Setting biaxial strain in the (11-20) plane to obtain a target mean nearest-neighbour distance for W4MoAs4C (P3m1)

The question was which biaxial strain in the (11-20) plane gave W4MoAs4C (P3m1) a mean nearest-neighbour distance of 2.440 Å, within 0.002 Å. It was answered with calculations using PET-MAD-S 1.6 in UPET. The set of settings at which runs could be made was restricted to -2.25, -1.5, -0.75 and 0 %.

A first calculation was made at 0 %. The result was 2.466 Å.

The run left the value too high. As stretching a crystal usually moves its atoms apart, the setting was moved to -1.5 %, and the result was 2.440 Å.

The tolerance was met at this point, and the search ended.